### Screening crystals of space group P2_1 by band gap

Which of 8 crystals of space group P2_1 attains a band gap of 5.8 eV, within a tolerance of 0.1 eV? Candidates are calculated in turn, at the PBE level in the unnamed plane-wave code.

The following table lists the known mean atomic mass of all candidates.

```
candidate	mean atomic mass (u)
Bi2Te2O	137.8
C	12.0
Hf2O3	81.0
BeH2	3.7
BeCdS4	41.6
HfO2	70.2
MgO	20.2
Sc2NF3	26.8
```

The choice is guided by earlier results for crystals of space group P2_1, in which the band gap is mostly smaller where the mean atomic mass is higher.

Starting with Hf2O3, one obtains a band gap of 0.0 eV. As the result falls short of the target, the next candidate should have a lower mean atomic mass. BeH2, with 3.7 u, yields 5.8 eV. The target of 5.8 eV is matched to within the tolerance, and the search among the crystals stops here.